We look for a bulk modulus of 76.2 GPa, within 2.0 GPa, among 10 crystals that contain beryllium. Each candidate is calculated separately. The method is PET-OMat-S+D3(BJ), the program UPET 0.3.1. For each candidate, earlier calculations provide the formation energy. The following table collects them.

```
candidate	structure	formation energy (eV/atom)
Be2PI	P3m1	-0.2496
NaBeBi	P6_3/mmc	0.0593
Zn2BeSeS2	P3m1	-0.7993
ZnBe3Te2S2	R3m	-0.5951
Be2BiI	P3m1	0.2813
MgZn3Be2Se6	P31m	-0.7686
ZnBeTeSe	P3m1	-0.5031
Zn2BeHgTe4	C2	-0.2637
BeCd5SeS5	Cm	-0.6787
Zn3BeSeS3	R3m	-0.8545
```

Earlier results for crystals that contain beryllium show a pattern. Those with a higher formation energy mostly have a lower bulk modulus. We use this to choose the next candidate. Our first choice is ZnBe3Te2S2. The calculated bulk modulus is 71.7 GPa. This is too low. So we pick a crystal with a lower formation energy: MgZn3Be2Se6, with −0.7686 eV/atom. It gives 65.2 GPa. The result for MgZn3Be2Se6 moved away from the target, against the rule of thumb. So the formation energy is not all that counts. We continue the search. Since the value is too low, a crystal with a lower formation energy is chosen next. This is Zn3BeSeS3, with −0.8545 eV/atom, and it gives 77.1 GPa. The result is close enough to 76.2 GPa, and the search stops here.